Here the question is which of 10 crystals of space group R-3 that contain tin reaches a mean nearest-neighbour distance of 2.63 Å, give or take 0.04 Å. The mean nearest-neighbour distance is computed for one candidate at a time, with PET-MAD-S 1.6 in UPET 0.3.1. We already have the mean atomic mass for each crystal, as follows.

```json
[
  {"candidate": "PdSnCl6", "mean atomic mass (u)": 54.7},
  {"candidate": "CaSnO3", "mean atomic mass (u)": 41.4},
  {"candidate": "MgSnO3", "mean atomic mass (u)": 38.2},
  {"candidate": "SrSnB2O6", "mean atomic mass (u)": 32.4},
  {"candidate": "SrSnO3", "mean atomic mass (u)": 50.9},
  {"candidate": "Sn", "mean atomic mass (u)": 118.7},
  {"candidate": "RbSn2P3O12", "mean atomic mass (u)": 33.8},
  {"candidate": "Li8SnO6", "mean atomic mass (u)": 18.0},
  {"candidate": "CdSnO3", "mean atomic mass (u)": 55.8},
  {"candidate": "CuAuSn2", "mean atomic mass (u)": 124.5}
]
```

Among crystals of space group R-3 that contain tin, a higher mean atomic mass has mostly gone with a larger mean nearest-neighbour distance in earlier results. This guides which candidate to try next.

The first candidate is MgSnO3, and its mean nearest-neighbour distance comes out as 2.04 Å.

This is too low, so we move to a crystal with a higher mean atomic mass: CuAuSn2, with 124.5 u. It gives 2.63 Å.

This crystal therefore meets the target of 2.63 Å, and the search is complete.